Which of 8 crystals that contain aluminium has a formation energy of -0.210 eV/atom, within 0.040 eV/atom? This is answered by calculating the formation energy of one candidate at a time, with AM05 in SIESTA. Listed below is the volume per atom for each candidate, known from calculations carried out earlier.

| candidate | structure | volume per atom (Å³) |
|---|---|---|
| AlGa4 | P4/nbm | 18.46 |
| AlCd2AuTe4 | I-42m | 32.05 |
| Y4Al2Si4SnPb | P-1 | 20.91 |
| NbAlO4 | I-4m2 | 11.54 |
| CaAl2Ge2 | P-3m1 | 21.27 |
| Al2NiAg | Heusler | 13.76 |
| Sc2AlInN4 | I-4m2 | 11.03 |
| Al5Ga3Sb4As4 | Pm | 26.39 |

For crystals that contain aluminium, the volume per atom and the formation energy have mostly risen together in earlier results. Those with a larger volume per atom tend to have a higher formation energy, and this guides the choice.

The search begins with Y4Al2Si4SnPb, which gives -0.551 eV/atom. That is below the target. The next candidate therefore has a larger volume per atom: CaAl2Ge2, at 21.27 Å³, which gives -0.384 eV/atom. To bring the result up, the search picks a crystal with a larger volume per atom: Al5Ga3Sb4As4 (26.39 Å³). It gives -0.211 eV/atom. This is the crystal that was looked for, found after three runs.